A worked example: screening crystals of four elements by mean nearest-neighbour distance

Our goal is a crystal with a mean nearest-neighbour distance of 3.151 Å, within 0.030 Å, chosen from 13 crystals of four elements. The calculations use PBE in SIESTA, and we run them for one candidate at a time. The following table gives the mean atomic mass of each candidate. These values are known before the search begins.

| candidate | mean atomic mass (u) |
|---|---|
| ZrTi2TaSi4 (Pmmm) | 60.0 |
| CoNiSiGe (P4mm) | 54.6 |
| BaNi2AsP (Cmme) | 72.1 |
| Li2Cd4NiPt (R-3m) | 89.7 |
| Hf2TiTaN4 (P2/m) | 80.2 |
| BaGaSnH (P3m1) | 81.7 |
| YAl2BSb4 (P3m1) | 80.1 |
| SrCaCr2Bi4 (P4mm) | 133.5 |
| Sc2GaInO6 (R3) | 37.0 |
| La2ZnNiSe6 (R-3) | 87.6 |
| ZnBe3SeO3 (Pm) | 27.4 |
| NiRuSiGe (P2_1/m) | 65.1 |
| Y2Sc3InN6 (Cm) | 42.6 |

Let us use what is already known about crystals of four elements. For these crystals, earlier results show that a higher mean atomic mass mostly comes with a larger mean nearest-neighbour distance, and this helps us decide which candidate to try.

Our first choice is YAl2BSb4, and the calculation gives 2.599 Å. Too low. So the next pick has a higher mean atomic mass. SrCaCr2Bi4, with 133.5 u, gives 3.137 Å. That is within the tolerance, which means we have found the crystal we wanted.